Among 14 crystals of two elements, we seek a mean nearest-neighbour distance of 2.8281 Å, within 0.0500 Å. Each trial is one PET-MAD-S 1.6 calculation in UPET. Known beforehand is the mean atomic mass of every candidate:

```
candidate            mean atomic mass (u)
CuRu (WC type)                       82.3
SrZn2 (cubic Laves)                  72.8
MgBi (NiAs type)                    116.6
SiO2 (Pbcn)                          20.0
Si9C (I-4)                           26.5
AgW3 (P2/m)                         164.8
LiBr (wurtzite)                      43.4
TlBr (rock salt)                    142.1
TiRu3 (Immm)                         87.8
ZrAl (P4/mmm)                        59.1
Ta3Mo5 (Pmmm)                       127.8
ZnTe (wurtzite)                      96.5
ZrAl2 (cubic Laves)                  48.4
AgSb3 (Cu3Au type)                  118.3
```

For crystals of two elements, earlier results show that those with a higher mean atomic mass mostly have a larger mean nearest-neighbour distance, so the choice follows mean atomic mass.

1. Calculating LiBr first yields a mean nearest-neighbour distance of 2.5287 Å.
2. Too low, so the next pick has a higher mean atomic mass: SrZn2, 72.8 u, giving 3.0451 Å.
3. The last two results, on a straight line, meet the target at a mean atomic mass of about 60.4 u. Nearest among those left: ZrAl, 59.1 u, giving 2.9793 Å.
4. The result is above the target, so we move to a lower mean atomic mass and take ZrAl2, at 48.4 u. Result: 2.7958 Å.

The search ends here: this crystal is the one sought, after four runs.